We are looking among 9 crystals of space group C2/m that contain nitrogen for one with a Young's modulus of 198.48 GPa, give or take 7.00 GPa. Each candidate is calculated separately with MACE-MPA-0 in MACE. Earlier calculations provide the formation energy for every candidate, listed in the following table.

```
candidate  formation energy (eV/atom)
Hf2CrN3                        -1.308
Ge2N2O                         -0.505
Ca2CdC3N6                      -0.667
Zr6CN5                         -1.635
Hf6CN5                         -1.725
HfTiN2                         -1.785
Y2Sc3N5                        -1.824
Ti6CN5                         -1.659
TiInN2                         -0.550
```

The choice follows a trend seen for crystals of space group C2/m that contain nitrogen. Earlier results show that a higher formation energy mostly comes with a lower Young's modulus.

1. The first candidate is Ti6CN5, and its Young's modulus comes out as 458.93 GPa.
2. That is too high, so the next pick has a higher formation energy: TiInN2, at -0.550 eV/atom. It gives 198.32 GPa.

The search stops with this crystal, since it is the one we were looking for.